**Search of crystals of space group P-3m1 that contain arsenic for a target maximum zone-centre phonon frequency without LO shift**

Candidates: 10 crystals of space group P-3m1 that contain arsenic. The maximum zone-centre phonon frequency without LO shift of each is calculated in turn with MACE-MPA-0 in MACE 0.3.16 until one reaches 237.78 cm⁻¹ within 4.00 cm⁻¹.

For each candidate, mean nearest-neighbour distance is already available from earlier calculations:

| candidate | mean nearest-neighbour distance (Å) |
|---|---|
| GaAlAs2 | 2.6626 |
| CaCd2As2 | 2.8108 |
| AlBAs2 | 2.4365 |
| VWAs2 | 2.5031 |
| Ta3Nb3As4C2 | 2.4735 |
| VCrAs2 | 2.5105 |
| VMoAs2 | 2.5035 |
| AlInAs2 | 2.7216 |
| VMnAs2 | 2.5008 |
| GaIn2SbAs2 | 2.8199 |

Guide for crystals of space group P-3m1 that contain arsenic: a larger mean nearest-neighbour distance mostly means a lower maximum zone-centre phonon frequency without LO shift, according to earlier results. The first candidate is GaIn2SbAs2, with a maximum zone-centre phonon frequency without LO shift of 124.35 cm⁻¹. Since the value falls short of the target, AlInAs2 is chosen next for its smaller mean nearest-neighbour distance of 2.7216 Å. Result: 198.48 cm⁻¹. By a linear estimate from the last two results, the target lies at a mean nearest-neighbour distance near 2.6695 Å. GaAlAs2, at 2.6626 Å, is the closest remaining candidate and gives 221.49 cm⁻¹. To raise the value, a crystal with a smaller mean nearest-neighbour distance is taken: VCrAs2, at 2.5105 Å. Its result is 237.35 cm⁻¹. This is the crystal sought, and the search ends.